To find which of 8 crystals that contain carbon reaches a Debye temperature of 582 K (within 20 K), I calculated candidates one after the other using AM05 in VASP.

Earlier calculations already give the mean nearest-neighbour distance of every candidate, listed below.

```
candidate,structure,mean nearest-neighbour distance (Å)
SnC,zinc blende,2.1789
NbC,rock salt,2.2203
Ti4C3N,Pm-3m,2.1327
HfNbC2,P4/mmm,2.2496
ZrC,rock salt,2.3330
TiC,rock salt,2.1460
SiC,zinc blende,1.8862
HfC,rock salt,2.2993
```

The guide here was a trend from earlier results for crystals that contain carbon, in which a larger mean nearest-neighbour distance mostly comes with a lower Debye temperature.

The first candidate was SiC, and its Debye temperature came out as 1141 K. Too high, so I picked SnC, whose mean nearest-neighbour distance of 2.1789 Å is larger. Its result was 468 K. A linear estimate from the last two results gives a mean nearest-neighbour distance of about 2.1293 Å. The nearest candidate still left was Ti4C3N (2.1327 Å), which gave 978 K. Drawing a straight line through the last two points suggests a mean nearest-neighbour distance of roughly 2.1686 Å. The closest remaining candidate is TiC, at 2.1460 Å, which gave 942 K. Unfortunately, the search ended without finding it. What the results and the search rule point to is a mean nearest-neighbour distance between 2.1460 Å and 2.1789 Å, and there is no untested candidate left in that range. The closest value was that of SnC, at 468 K.